Which of 16 crystals of space group R3m that contain antimony has a maximum zone-centre phonon frequency without LO shift of 187 cm⁻¹, within 20 cm⁻¹? This was determined by calculating the maximum zone-centre phonon frequency without LO shift of one candidate at a time in UPET 0.3.1 with PET-OMat-S. The following table lists the previously calculated mean nearest-neighbour distance of each candidate.

<table>
<tr><th>candidate</th><th>mean nearest-neighbour distance (Å)</th></tr>
<tr><td>SrTiNi2Sb2</td><td>2.5634</td></tr>
<tr><td>Ga5Sb3AsP</td><td>2.5381</td></tr>
<tr><td>AlGa4Sb3N2</td><td>2.2725</td></tr>
<tr><td>Al5Sb3AsP</td><td>2.5385</td></tr>
<tr><td>GaIn3SbAs3</td><td>2.6341</td></tr>
<tr><td>Al2SbAs</td><td>2.5413</td></tr>
<tr><td>GaCu3Ag3Sb</td><td>2.6381</td></tr>
<tr><td>BSbP2</td><td>2.1475</td></tr>
<tr><td>CdSnSbP</td><td>2.6205</td></tr>
<tr><td>CuSbS2</td><td>2.3814</td></tr>
<tr><td>Ga5SbAs3P</td><td>2.4787</td></tr>
<tr><td>Al2B3Sb5</td><td>2.3906</td></tr>
<tr><td>Al4BSb2As3</td><td>2.4322</td></tr>
<tr><td>InAuSb2</td><td>2.7454</td></tr>
<tr><td>Ga3In2Sb5</td><td>2.7281</td></tr>
<tr><td>Ga7Sb2As2P3</td><td>2.4629</td></tr>
</table>

Among crystals of space group R3m that contain antimony, maximum zone-centre phonon frequency without LO shift mostly falls as mean nearest-neighbour distance rises according to earlier results. This trend was used to pick the next candidate.

1. Al5Sb3AsP was calculated first and gives 412 cm⁻¹.
2. This is too high, so a crystal with a larger mean nearest-neighbour distance is taken next: InAuSb2, with a mean nearest-neighbour distance of 2.7454 Å. It gives 151 cm⁻¹.
3. A linear estimate from the last two results places the target near a mean nearest-neighbour distance of 2.7169 Å. The closest remaining candidate is Ga3In2Sb5, at 2.7281 Å, which gives 203 cm⁻¹.

The result lies within tolerance, so this is the crystal being searched for.